The task is to find which of 13 crystals that contain fluorine has a band gap of 9.086 eV, within 0.300 eV. Single-candidate runs with PBE+D3 in CP2K are used.

Candidates and their known mean atomic mass:

<table>
<tr><th>candidate</th><th>structure</th><th>mean atomic mass (u)</th></tr>
<tr><td>Cs2ClF</td><td>R-3m</td><td>80</td></tr>
<tr><td>SrCa2SnF8</td><td>P4mm</td><td>37</td></tr>
<tr><td>H4NF</td><td>P6_3mc</td><td>6</td></tr>
<tr><td>Sr3CdF8</td><td>C2/m</td><td>44</td></tr>
<tr><td>SbPF10</td><td>P-1</td><td>29</td></tr>
<tr><td>CdHgPF</td><td>P-6m2</td><td>91</td></tr>
<tr><td>K4HF3</td><td>P4/mmm</td><td>27</td></tr>
<tr><td>BaF2</td><td>fluorite</td><td>58</td></tr>
<tr><td>LiAgF2</td><td>R-3m</td><td>38</td></tr>
<tr><td>BaSrI2F2</td><td>R-3m</td><td>86</td></tr>
<tr><td>AlPbS2F</td><td>P4/mmm</td><td>63</td></tr>
<tr><td>CaMgF4</td><td>P4/mmm</td><td>23</td></tr>
<tr><td>CdF2</td><td>fluorite</td><td>50</td></tr>
</table>

In earlier results for crystals that contain fluorine, mean atomic mass and band gap mostly move in opposite directions, with a higher mean atomic mass corresponding to a smaller band gap. Candidates are chosen accordingly.

1. Run 1: LiAgF2, band gap 1.812 eV.
2. The result is too low. H4NF, with a lower mean atomic mass of 6 u, follows and gives 9.105 eV.

With a deviation from 9.086 eV inside the tolerance, this crystal is the one sought.